### Search for a target change in volume per atom among point defects in crystals that contain selenium

Among 9 point defects in crystals that contain selenium, a crystal with a change in volume per atom within 0.100 % of 1.448 % is sought. Each candidate is calculated in turn with PBE+D3(BJ), using the unnamed code.

The table below lists the distance to the site's neighbours of each candidate from earlier calculations.

| candidate | crystal structure | defect | mean distance to neighbours (Å) |
|---|---|---|---|
| TaMoSe4 | P-6m2 | I-doped, cell of 24 atoms | 2.7372 |
| Ga2TeSe | R3m | 25% As, −0.5% biaxial strain in the (0001) plane | 2.4549 |
| TaSeS | P3m1 | P-doped, cell of 36 atoms | 2.4684 |
| In4TeSe2S | P3m1 | Bi-doped, cell of 32 atoms | 2.8477 |
| Pt3Se4S2 | P3m1 | Sb-doped, cell of 36 atoms | 2.6408 |
| LuNbSe4 | P-6m2 | Ti-doped, −1% biaxial strain in the (0001) plane, cell of 24 atoms | 2.5957 |
| GaIn3Se4 | P3m1 | Zn-doped, cell of 32 atoms | 2.5315 |
| NbMoSeS3 | P3m1 | P-doped, cell of 24 atoms | 2.4306 |
| GaIn2Se3 | P1 | Sn-doped, cell of 36 atoms | 2.7480 |

Among point defects in crystals that contain selenium, a larger distance to the site's neighbours has mostly gone with a larger change in volume per atom in earlier results, and the search uses this as a guide.

For the first candidate, P-doped TaSeS, the change in volume per atom comes out as -1.749 %. This is too low, so a crystal with a larger distance to the site's neighbours is next: I-doped TaMoSe4, with a distance to the site's neighbours of 2.7372 Å. It gives 0.455 %. This lies below the target. With its larger distance to the site's neighbours of 2.8477 Å, Bi-doped In4TeSe2S is calculated next and gives 2.841 %. A straight line through the last two results puts the target at a distance to the site's neighbours of about 2.7832 Å. Of the remaining candidates, Sn-doped GaIn2Se3 comes nearest (2.7480 Å) and gives 1.379 %. This crystal meets the target of 1.448 % within the tolerance, and the search stops.